Finding the share of Sn replaced by In that gives GeSn (Pmma) a chosen lattice parameter b

At which share of Sn replaced by In does the lattice parameter b of GeSn (Pmma) reach 4.3220 Å, to within 0.0030 Å? Calculations with PBEsol in GPAW 26.7.0 are used to find out. A run may be requested at 0, 6.25, 12.5 and 25 %, but not at any other setting.

We begin at 12.5 %, which gives 4.3381 Å. Too high, then. Since one run alone does not indicate the direction, we make a second at 25 % and obtain 4.3837 Å.

The last two points, joined by a straight line, reach the target at about 8.1 %. The closest available setting, 6.25 %, gives 4.3315 Å. A straight line through the last two runs reaches the target at about 2.8 %. The nearest available setting is 0 %, which gives 4.3208 Å. That is close enough to the target to count, and the search ends here.